The transverse strain of NiPd2IrGe2 (P-4m2) depends on the strain along [001] under uniaxial stress, and PBE runs in GPAW are used to find where it reaches -0.281 %, within 0.060 %. Only the settings -1.6, -0.8, +0.8 and +1.6 % are supported for runs.

The first run, at -0.8 %, gives 0.324 %. The current value is too high. Since a crystal that is stretched in one direction usually shrinks across it, the next run uses +1.6 %, which gives -0.592 %. From the last two runs, a linear estimate places the target at about +0.79 %. At +0.8 %, the nearest setting available, the result is -0.300 %. This value is close enough to the target, and the search stops here.

The table below lists all runs described above, in the order in which they were made.

```json
[
  {"strain (%)": -0.8, "transverse strain (%)": 0.324},
  {"strain (%)": 1.6, "transverse strain (%)": -0.592},
  {"strain (%)": 0.8, "transverse strain (%)": -0.300}
]
```